For 11 crystals of two elements, the aim was to find one with a volume per atom of 14.11 Å³, within 0.60 Å³. The volume per atom was obtained one candidate at a time, with PBE in VASP.

For each candidate, the mean atomic mass, which was known beforehand, is given in the following table.

| candidate | structure | mean atomic mass (u) |
|---|---|---|
| Zn2C3 | P-3m1 | 33 |
| Be4Se3 | P6mm | 39 |
| TaAl | rock salt | 104 |
| RbBr | P6/mmm | 83 |
| ZnSe | Cm | 72 |
| Fe2Co | Fmmm | 57 |
| Mg3Re | Cu3Au type | 65 |
| Sn4H | Pm-3m | 95 |
| Si3O | Cu3Au type | 25 |
| Sc2F3 | R-3c | 29 |
| SiTe3 | Cu3Au type | 103 |

The candidates were chosen with the help of earlier results for crystals of two elements, in which a higher mean atomic mass mostly goes together with a larger volume per atom.

The search was started with TaAl, which gave 18.45 Å³. Too high a result was obtained, and the next candidate, Sn4H, was picked for its lower mean atomic mass of 95 u. Its result is 23.02 Å³. The result for Sn4H moved away from the target, against the rule of thumb, so the mean atomic mass is not all that counts. The search was continued. To bring the result down, ZnSe was taken next, as its mean atomic mass of 72 u is lower. It gave 23.66 Å³. For ZnSe, the result went the wrong way, which shows that the mean atomic mass does not decide everything. The search was continued from there. To bring the result down, Be4Se3 was taken next, as its mean atomic mass of 39 u is lower. It gave 17.06 Å³. To bring the result down, Sc2F3 was taken next, as its mean atomic mass of 29 u is lower. It gave 14.51 Å³. This lies within the tolerance, and the search was stopped after five runs, with this crystal as the result.